Search over pressure for a chosen maximum zone-centre phonon frequency without LO shift in MoB2 (P6/mmm)

The aim is to find the pressure at which the maximum zone-centre phonon frequency without LO shift of MoB2 (P6/mmm) reaches 884 cm⁻¹, to within 3 cm⁻¹. The maximum zone-centre phonon frequency without LO shift is calculated with PBEsol in the unnamed code. Calculations are available only at the following settings: 0, 4, 8, 12 and 16 GPa.

Starting at 0 GPa, the result is 866 cm⁻¹. The first run was made at a setting at one end of the range, and its value was too low, so only settings on one side remain. The next run therefore uses 8 GPa, which gives 892 cm⁻¹. The last two runs, joined by a straight line, point to about 5.5 GPa. The nearest setting that can be used is 4 GPa, giving 879 cm⁻¹. Here the search finishes with no setting inside the tolerance. The results for 4 GPa and 8 GPa, which sit next to each other among the available settings, bracket the target of 884 cm⁻¹. The nearest result is that of 4 GPa, 879 cm⁻¹, and a linear estimate puts the target at about 5.5 GPa.

The following table gives each of these runs in turn, in the order in which they were carried out.

| pressure (GPa) | max. phonon at Γ, no LO shift (cm⁻¹) |
|---|---|
| 0 | 866 |
| 8 | 892 |
| 4 | 879 |